In this exercise we ask at which biaxial strain in the (010) plane the strain normal to the plane of ZrTiO4 (Pmn2_1) reaches 0.9 %, within 0.2 %. We answer the question with rigid-ion Morse calculations in LAMMPS 22 Jul 2025. Keep in mind that runs are available only at -1.6, -0.8, +0.8 and +1.6 %, so the answer has to be one of these values.

The first calculation, at +0.8 %, yields -0.8 %.
Our current result is too low, and we know that a crystal that is stretched in a plane usually gets thinner across it. This tells us which side of the range to search, and the next run, with -1.6 %, gives 1.7 %.
Fitting a straight line through the last two runs, we expect the target at about -0.83 %, so the next run is at -0.8 %, the nearest possible setting. It gives 0.9 %.
That is close enough to the target of 0.9 %, and the search stops after three runs.